A target density of states near the Fermi level among crystals of space group Cm that contain nitrogen

Task: find, among 13 crystals of space group Cm that contain nitrogen, a crystal whose density of states near the Fermi level is 0.17 states/eV per atom (tolerance 0.01 states/eV per atom). Method: r2SCAN, program: VASP 6.6.1, one candidate per run.

The table gives the volume per atom of the candidates, taken from earlier calculations.

```json
[
  {"candidate": "HfWN", "volume per atom (Å³)": 13.44},
  {"candidate": "Ga3InSbN3", "volume per atom (Å³)": 18.69},
  {"candidate": "Ta5NbN3", "volume per atom (Å³)": 13.35},
  {"candidate": "Ti2TaN3", "volume per atom (Å³)": 10.15},
  {"candidate": "GaIn4Sb4N", "volume per atom (Å³)": 28.89},
  {"candidate": "TaNbN", "volume per atom (Å³)": 13.39},
  {"candidate": "TiWN", "volume per atom (Å³)": 12.08},
  {"candidate": "AlIn4As3N2", "volume per atom (Å³)": 21.87},
  {"candidate": "B4SbN3", "volume per atom (Å³)": 10.90},
  {"candidate": "ZrHfCN", "volume per atom (Å³)": 12.27},
  {"candidate": "Zr2HfMoC2N2", "volume per atom (Å³)": 12.36},
  {"candidate": "ZrWN", "volume per atom (Å³)": 13.80},
  {"candidate": "GaInAsN", "volume per atom (Å³)": 18.99}
]
```

Among crystals of space group Cm that contain nitrogen, a larger volume per atom has mostly gone with a lower density of states near the Fermi level in earlier results. The search uses this as a guide.

1. The first candidate is GaIn4Sb4N. Its density of states near the Fermi level comes out at 0.08 states/eV per atom.
2. The value is below the target. The next candidate, AlIn4As3N2, has a smaller volume per atom of 21.87 Å³ and yields 0.09 states/eV per atom.
3. Too low. Next is a crystal with a smaller volume per atom, namely Ga3InSbN3 (18.69 Å³), which gives 0.17 states/eV per atom.

The tolerance is met, and the search ends with this crystal.